## Searching films that contain chromium for a given net spin moment per atom

I searched 9 films that contain chromium for a net spin moment per atom of 1.4 μB, with a tolerance of 0.1 μB, calculating one candidate at a time with PBEsol in VASP 6.6.1. From earlier calculations I already had the mean nearest-neighbour distance of each candidate:

```
candidate        crystal structure                    film  mean nearest-neighbour distance (Å)
CrSe(11-20)              NiAs type                   3.7 Å                                2.442
Nb2MnCrP2(100)              Pmn2_1                   3.5 Å                                2.345
CrSnO4(100)                   Cmmm                   9.8 Å                                1.900
Ti2CrN3(001)                  Immm                   4.4 Å                                2.026
TiCrN2(110)                 P4/mmm                   6.2 Å                                2.041
NaCrS2(11-20)                 R-3m                   7.1 Å                                2.413
CrSb(11-20)              NiAs type                   3.9 Å                                2.664
Ti3Cr2N5(11-20)                  –  7 Å, Cr at the surface                                1.983
CrCuS2(11-20)                  R3m                   6.9 Å                                2.227
```

Earlier results for films that contain chromium suggest that the net spin moment per atom is mostly larger when the mean nearest-neighbour distance is larger. That guided my choice. The first candidate is NaCrS2(11-20), and its net spin moment per atom comes out as 0.8 μB. To bring the value up, CrSb(11-20) is chosen for its larger mean nearest-neighbour distance (2.664 Å). Result: 1.5 μB. This is the one, and the search ends here.